We seek the share of Te replaced by Se for which the calculated lattice parameter b of NbBiTe4 (Pmn2_1) equals 6.94 Å within 0.03 Å. All runs use LDA in SIESTA. The admissible settings are 0, 25, 62.5, 87.5 and 100 %, and no values between them are computed.

Starting at 62.5 %, the calculation gives 7.19 Å. The target is lower than this. A second run, at 87.5 %, is needed to see in which direction to proceed, and it gives 7.05 Å. The value moved toward the target without reaching it, so we continue to 100 %. The result is 6.96 Å. This meets the target of 6.94 Å within the tolerance. The search is complete.